**Strain along [100] under uniaxial stress needed for a chosen density in Sr3TiMoO7 (I4mm)**

The density of Sr3TiMoO7 (I4mm) should come to 5.500 g/cm³, give or take 0.005 g/cm³. We vary the strain along [100] under uniaxial stress and compute the density with PBEsol in VASP. The available settings are -1.6, -0.8, 0, +0.8 and +1.6 %. No other settings can be run.

A first calculation at 0 % returns 5.527 g/cm³. The value so far is too high. Since stretching a crystal usually lowers its density, the next setting is +0.8 %. It gives 5.503 g/cm³. The value is close enough. The search ends after two runs.